## A search over biaxial strain in the (0001) plane for a given density in Ta2Mo2SeS7 (P3m1)

For Ta2Mo2SeS7 (P3m1), we look for the biaxial strain in the (0001) plane that brings the density to 6.377 g/cm³, allowing a tolerance of 0.010 g/cm³. Each run is a calculation with PBE+D3(BJ) in VASP. The calculations are limited to a fixed set of settings, namely -0.75, 0, +0.75 and +1.5 %, and no values in between are available.

Starting at 0 %, we find 6.460 g/cm³.
The value so far is too high. Since stretching a crystal usually lowers its density, the next setting should lie on the side this indicates, and so we take +0.75 %, which gives 6.378 g/cm³.
This result is within the tolerance, so the search is finished.